## A target maximum gap near the Fermi level among magnesium-doped crystals that contain selenium

Among 8 magnesium-doped crystals that contain selenium, which one has a maximum gap near the Fermi level of 0.86 eV, within 0.06 eV? We calculate the maximum gap near the Fermi level one candidate at a time with r2SCAN in VASP. Here is the distance to the site's neighbours for each candidate, taken from earlier calculations:

```
candidate   crystal structure                             defect  mean distance to neighbours (Å)
Be2GaCuSe4              I-42m         Mg-doped, cell of 32 atoms                           2.5174
ZnCd3Se2S2               P3m1         Mg-doped, cell of 32 atoms                           2.5499
Zn2Cd4Se5S               P3m1         Mg-doped, cell of 36 atoms                           2.6007
BiSb3Te5Se                  –  Mg-doped, sheet, cell of 20 atoms                           2.9935
LiGaSe2                 I-42d         Mg-doped, cell of 32 atoms                           2.5704
NaCrSe2                  R-3m         Mg-doped, cell of 28 atoms                           2.8241
CdSe              zinc blende         Mg-doped, cell of 32 atoms                           2.5760
Al2CdSe4                  I-4         Mg-doped, cell of 35 atoms                           2.5534
```

What guides the choice is a trend in earlier results for magnesium-doped crystals that contain selenium: where the distance to the site's neighbours is larger, the maximum gap near the Fermi level is mostly smaller. The first candidate is Mg-doped ZnCd3Se2S2, with a maximum gap near the Fermi level of 1.27 eV. The result is too high, so a crystal with a larger distance to the site's neighbours comes next: Mg-doped Zn2Cd4Se5S, with a distance to the site's neighbours of 2.6007 Å. It gives 1.24 eV. We're above the target, so we pick Mg-doped NaCrSe2, whose distance to the site's neighbours of 2.8241 Å is larger. That gives 0.89 eV. So this is the crystal we were looking for.